At which share of In replaced by Al does the density of In5Sb2P3 (Cm) come to 5.23 g/cm³, within 0.10 g/cm³? We answer this with PET-MAD-S 1.6 calculations in UPET. Calculations are available only at 0, 40, 60, 80 and 100 %.

A first run at 40 % returns 4.55 g/cm³. The value is too low. One run cannot indicate the direction, so we add a second run at 80 %, which gives 3.74 g/cm³. The linear estimate from the last two runs places the target near 6 %. We run at 0 %, the closest available setting, and obtain 5.20 g/cm³. This value falls within the tolerance, and no further runs are needed.